The target was a maximum lasting d-shell moment of 3.7 μB, within 0.1 μB, among 12 crystals that contain manganese. Calculations used PBEsol+DMFT in w2dynamics 1.1.5 on the bands of Quantum ESPRESSO 7.5, one candidate at a time. The geometries came from an earlier relaxation with PBEsol. The calculations assume a paramagnet at 600 K.

Each candidate's maximum instantaneous d-shell moment, as obtained in earlier calculations, is given in the following table.

\begin{tabular}{lrr}
\hline
candidate & structure & max. instantaneous moment of a d shell (μB) \\
\hline
MnPbAsF & P4/nmm & 4.41 \\
MnCo2Si & Heusler & 3.48 \\
MnZnNiRh & Pmmm & 3.80 \\
MnTe & zinc blende & 4.31 \\
Mn4SiGe3 & R3 & 2.12 \\
MnGe2 & I4/mcm & 2.19 \\
La2MnCoO6 & R-3 & 3.15 \\
MnCu2SnS4 & I-4 & 4.43 \\
Mn8N & Fm-3m & 2.45 \\
Mn3Si & Fm-3m & 2.70 \\
MnAl & P4/mmm & 2.75 \\
Mn4Co2SiGe & P-4m2 & 3.14 \\
\hline
\end{tabular}

Among crystals that contain manganese, a larger maximum instantaneous d-shell moment had mostly gone with a larger maximum lasting d-shell moment in earlier results. The search used this as a guide, within crystals that contain manganese only.

First, MnAl was calculated. Its maximum lasting d-shell moment came out as 2.3 μB.

Below target, so the search moved to a larger maximum instantaneous d-shell moment: MnZnNiRh (3.80 μB) gave 3.7 μB.

It matched 3.7 μB within the tolerance, which identified it as the crystal looked for. The search took two runs.